Calculations with PBEsol in VASP 6.6.1 were used to find the strain along [0001] under uniaxial stress that brings the volume per atom of CoNiSi4 (R-3m) to 12.65 Å³ within 0.01 Å³. The computed settings are restricted to -1.5, -0.75, 0, +0.75 and +1.5 %.

The initial calculation at +1.5 % yields 12.75 Å³. The result is too high. The side of the next step is fixed by the fact that stretching a crystal usually gives it more volume, and the run at 0 % gave 12.65 Å³. The result agrees with the target of 12.65 Å³ within the tolerance, so no further runs were made.